We search 14 crystals that contain indium for an elastic constant C12 of 112 GPa, within 3 GPa, calculating one candidate at a time with SevenNet-l3i5 in SevenNet. Previous calculations supply the following values of formation energy:

| candidate | structure | formation energy (eV/atom) |
|---|---|---|
| La2In8Co | P4/mmm | -0.3801 |
| AlInO3 | R-3c | -2.1899 |
| In2AsP | P-4m2 | -0.2384 |
| Ga6InSb5P2 | R3m | -0.1439 |
| GaInCd2O5 | P6_3/mmc | -1.3742 |
| AlInCu2Se4 | P-3m1 | -0.3532 |
| Al2In4As3N3 | P3m1 | -0.0190 |
| MgIn4CdO8 | F-43m | -1.6644 |
| Zr6In2Ni | P-62m | -0.2887 |
| Sc2InN3 | I4/mmm | -1.1850 |
| In4AsP3 | P3m1 | -0.2209 |
| InP | rock salt | -0.0035 |
| GaInN2 | P3m1 | -0.1555 |
| InAg3Au | R3m | 0.0194 |

The choice of candidate follows a pattern seen earlier for crystals that contain indium. Where the formation energy is higher, the elastic constant C12 is mostly lower.

1. The first candidate is In2AsP, with an elastic constant C12 of 26 GPa.
2. To raise the result, we choose GaInCd2O5, whose formation energy of -1.3742 eV/atom is lower. The calculation gives 105 GPa.
3. The last two results, joined by a straight line, reach the target at a formation energy of about -1.4748 eV/atom. Next comes MgIn4CdO8, the closest left at -1.6644 eV/atom, which gives 111 GPa.

With a value this close to the target of 112 GPa, this crystal is the answer, found after three runs.